At which strain along [0001] under uniaxial stress does the elastic constant C44 of GaInN2 (R-3m) reach 90.62 GPa, within 0.90 GPa? We answer this with PBEsol calculations in Quantum ESPRESSO. The calculations cover only the settings 0, +1, +2 and +3 %.

The search opens with a run at 0 %. It yields 108.63 GPa. With the first run at the outermost setting and its value too high, all remaining settings lie on a single side. The calculation therefore continues with +2 %, which yields 96.93 GPa.

Drawing a straight line through the last two results, we expect the target at about +3.1 %. The nearest setting we can use is +3 %, which yields 91.09 GPa. The value falls within the tolerance, which concludes the search.